### Finding the biaxial strain in the (001) plane at which TiPb9O11 (P4) has a desired effective electron mass

Calculations with LDA in CP2K were used to locate the biaxial strain in the (001) plane at which the effective electron mass of TiPb9O11 (P4) came to 0.472 mₑ, within 0.004 mₑ. The crystal structures had been relaxed with PBE+D3(BJ) before these calculations. Only the settings -2.25, -1.5, -0.75 and 0 % were available for the calculations.

The search began at -1.5 %, which gave 0.505 mₑ. The value so far was too high, so a second calculation was performed at -2.25 % to determine the direction. This gave 0.538 mₑ. A linear estimate from the last two runs placed the target near -0.75 %. The run at -0.75 %, the closest available setting, yielded 0.474 mₑ. This value fell within the tolerance, so the search was concluded after three runs.